**Target band gap for Ga3InO6 (R3): a scan over share of Ga replaced by Sc**

The aim is to find the share of Ga replaced by Sc at which the band gap of Ga3InO6 (R3) reaches 3.3 eV, within 0.1 eV. Calculations with PBEsol in the unnamed code answer this. Only the settings 0, 33.3, 66.7 and 100 % were available for the runs.

At 33.3 %, the calculation yields 2.8 eV. The value is too low. A single run cannot show the trend, so we also run at 66.7 %. That gives 3.3 eV. The result is within the tolerance. No further runs are needed.